We want to find the pressure at which CdSnO2 (P4/nmm) has a lattice parameter a of 4.097 Å, give or take 0.001 Å. The runs use optB88-vdW in CP2K. Calculations are possible at 0, 0.5, 1, 1.5 and 2 GPa, and at no other settings.

The first run, at 2 GPa, gives 4.070 Å. We know that pressure usually shortens the lattice parameters. With the current value too low, the workflow steps to 1.5 GPa and obtains 4.076 Å. Drawing a straight line through the last two points puts the target near -0.25 GPa. We run at 0 GPa, the closest setting we can use, and get 4.097 Å. This meets the target within the tolerance. The search took three runs in total.